Adjustment of the uniaxial stress of LuAuSn (half-Heusler) by strain along [001] under uniaxial stress

The following runs, performed with PET-OMAD-S in UPET, seek the strain along [001] under uniaxial stress that brings the uniaxial stress of LuAuSn (half-Heusler) to -1.754 GPa, with a tolerance of 0.200 GPa. Calculations are available only at the following settings: -1.6, -0.8, +0.8 and +1.6 %.

Starting at +0.8 %, the value obtained is 0.715 GPa. So far the result is too high. It is known that more stretching needs more tensile stress. The search therefore moves to -1.6 %, which yields -1.644 GPa. With this result inside the tolerance, the search is complete after two runs.